Which of 12 crystals of space group R-3 comes to a band gap of 4.005 eV, give or take 0.200 eV? To find out, WC calculations in FLEUR are run for one candidate at a time. The geometries are taken from an earlier relaxation carried out with PBEsol.

What is known beforehand is the mean atomic mass of each candidate, as given below.

| candidate | mean atomic mass (u) |
|---|---|
| Li8ZrO6 | 16.2 |
| AgBiO3 | 73.0 |
| LiNbO3 | 29.6 |
| Li8TiO6 | 13.3 |
| MgSiO3 | 20.1 |
| TiZnO3 | 32.2 |
| Cu3BiS3 | 70.8 |
| ZnSnO3 | 46.4 |
| Li8SnO6 | 18.0 |
| Li8WO6 | 22.4 |
| Li8HfO6 | 22.0 |
| Cr2Se3 | 68.2 |

For crystals of space group R-3, earlier calculations indicate that where the mean atomic mass is higher, the band gap is mostly smaller. This trend steers the search. The calculation for ZnSnO3, the first candidate, yields a band gap of 1.405 eV. Since the result lies below the target, the next candidate should have a lower mean atomic mass. The crystal MgSiO3, with 20.1 u, gives 6.030 eV. The last two results, taken on a straight line, point to a mean atomic mass of about 31.6 u, so TiZnO3 is chosen, whose mean atomic mass of 32.2 u is closest among those left. It gives 3.054 eV. Following a straight line through the last two results, the target should lie at a mean atomic mass of about 28.3 u. The nearest candidate still available is LiNbO3, with 29.6 u, and it gives 3.963 eV. This result lies within the tolerance, and the crystal is the one sought.